The task: find the share of Ca replaced by Mg that gives CaF2 (fluorite) a density of 3.38 g/cm³, within 0.01 g/cm³. We use PBEsol in Quantum ESPRESSO 7.5. Only the settings 0, 25, 50, 75 and 100 % are available for a run, and the search stays within them.

We start at 25 % and obtain 3.29 g/cm³.

The value is too low, but one run cannot tell us the direction. So we try 50 % and obtain 3.33 g/cm³.

From a straight line through the last two points, the target lies at about 81 %. The nearest setting, 75 %, gives 3.37 g/cm³.

That is close enough to the target of 3.38 g/cm³, and the search ends here.